# Choice of a crystal with a prescribed density from crystals of space group P-6m2 that contain carbon

Which of 9 crystals of space group P-6m2 that contain carbon comes to a density of 5.0 g/cm³, within 0.3 g/cm³? Calculations with PBEsol in GPAW, made one candidate at a time, answer this.

The search draws on the known mean atomic mass of each candidate, given in this table.

```
candidate  mean atomic mass (u)
TiNb4AlC2                    59
Ti4AlCdC2                    44
Ti2TaC3                      52
Ge3C                         57
NbW4C5                       89
HfTaC2                       96
Na4CaCS                      25
Ti2SiC                       34
Ti4AlGaC2                    39
```

In earlier results for crystals of space group P-6m2 that contain carbon, those with a higher mean atomic mass mostly had a higher density. I relied on this when choosing the next candidate.

I began with Na4CaCS, which gave 1.9 g/cm³.

This is too low, so I turned to a crystal with a higher mean atomic mass: Ti4AlCdC2, whose mean atomic mass is 44 u. It gave 5.2 g/cm³.

Its value matches the target of 5.0 g/cm³ within the tolerance, so this is the crystal I was looking for.